A search among films that contain phosphorus for a given ionisation energy

Which of 14 films that contain phosphorus has an ionisation energy of 6.0 eV, within 0.1 eV? The ionisation energy is calculated with TPSS in VASP, one candidate at a time. Before the property calculations, each structure was relaxed with PBEsol.

The table below lists the band gap of every candidate, taken from earlier calculations.

```
candidate            crystal structure                    film  band gap (eV)
In3As2P(110)                    C222_1                  11.4 Å           1.08
Al5As2P3(11-20)                    R3m                   7.9 Å           1.30
Al2Ga4BiSbP4(11-20)                  –  8 Å, Bi at the surface           0.89
Ga3In2As4P(100)                  I-4m2                   6.1 Å           0.23
AlGa2SbP2(11-20)                     –  8 Å, Sb at the surface           0.94
GaAlP2(11-20)                     P3m1                   3.8 Å           2.19
Al2Ga4SbAsP4(11-20)                  –  8 Å, As at the surface           1.03
Al2PN(11-20)                       R3m                   6.9 Å           1.55
AlPO4(100)                         I-4                  10.1 Å           4.28
GaIn4Sb2P3(11-20)                  R3m                   6.4 Å           0.41
BP(10-10)                     wurtzite                   5.5 Å           0.96
Al3AsP2(010)                      Imm2                  11.7 Å           1.11
AlGa2In2P5(010)                   Imm2                   4.0 Å           1.77
Al3Ga2As3P2(100)                  Imm2                   7.9 Å           1.13
```

Earlier results for films that contain phosphorus show that those with a larger band gap mostly have a higher ionisation energy. This guides the choice of candidates.

The search begins with Al2PN(11-20), which gives 5.3 eV. To bring the value up, AlGa2In2P5(010) is chosen for its larger band gap of 1.77 eV. It yields 5.4 eV. That is too low, so a crystal with a larger band gap comes next: GaAlP2(11-20), with a band gap of 2.19 eV. It gives 5.9 eV. This crystal meets the target of 6.0 eV, and the search stops here.